Selecting from single layers by ionisation energy

Among 10 single layers, we look for one with an ionisation energy of 5.73 eV within 0.08 eV. PBEsol+D3(BJ) calculations in GPAW handle one candidate after the other.

Earlier calculations supply these values of the band gap for the candidates:

```
candidate  band gap (eV)
CdI2                 2.4
BiI3                 2.5
BSb                  0.3
Ga2NCl               2.3
BiBr3                2.9
GaS                  2.7
BiCl3                3.4
BP                   0.9
BiSbTeSe2            0.9
Al2NCl               2.4
```

Earlier results for single layers show that those with a larger band gap mostly have a higher ionisation energy. This guides the choice among the candidates.

1. First, we calculate BiBr3 and obtain 7.04 eV.
2. Too high, so we choose BP, whose band gap is smaller at 0.9 eV. Its result is 5.15 eV.
3. Too low, so we choose Ga2NCl, whose band gap is larger at 2.3 eV. Its result is 5.76 eV.

That matches the target of 5.73 eV within the tolerance, and the search ends after three runs.